For AlGaO3 (Cm), we vary the biaxial strain in the (001) plane and calculate the density with PET-MAD-S 1.6 in UPET until it meets 4.757 g/cm³, within 0.010 g/cm³. We can run calculations only at -1.6, -0.8, 0, +0.8 and +1.6 %.

The search begins at +1.6 %, with a result of 4.721 g/cm³. Because stretching a crystal usually lowers its density, a result that is too low points to 0 % as the next setting. That run gives 4.835 g/cm³. A straight line through the last two runs reaches the target at about +1.09 %. The nearest available setting is +0.8 %, which gives 4.777 g/cm³. Both neighbouring settings, +0.8 % and +1.6 %, miss the tolerance, although their results lie on either side of the target of 4.757 g/cm³. Of the two, +0.8 % is closer, with 4.777 g/cm³. A linear estimate puts the target at about +1.09 %.

The table below lists all runs described above in the order in which they were made.

<table>
<tr><th>strain (%)</th><th>density (g/cm³)</th></tr>
<tr><td>1.6</td><td>4.721</td></tr>
<tr><td>0</td><td>4.835</td></tr>
<tr><td>0.8</td><td>4.777</td></tr>
</table>